Matching a target transverse speed of sound within crystals of space group P3m1

Task: among 14 crystals of space group P3m1, find one with a transverse speed of sound of 1.965 km/s, within 0.100 km/s. I compute one candidate at a time, using MACE-MPA-0 in MACE. The mean atomic mass of each candidate is already known:

```
candidate      mean atomic mass (u)
Zn3HgSe2S2                       77
VCr2WN4                          49
SiSn3Pb2                        133
ZrTaNb4N6                        61
TaCoRe                          142
BaInAuAs2                       120
In6As5P                          91
TiCo6Si3Ge3                      54
CoCuPd                           76
Mg8Hg4TeSe4S7                    69
MgHg3S2O2                        90
TaSi5C6                          33
NiPdSi                           64
Mn3CdSe4                         74
```

I rely on a trend seen in earlier results for crystals of space group P3m1: a higher mean atomic mass usually means a lower transverse speed of sound.

I start with CoCuPd. Its transverse speed of sound comes out at 2.585 km/s.

The result is above the target, so the next pick has a higher mean atomic mass. That is In6As5P, with 91 u, and it gives 2.043 km/s.

That is the crystal sought. I needed two runs to find it.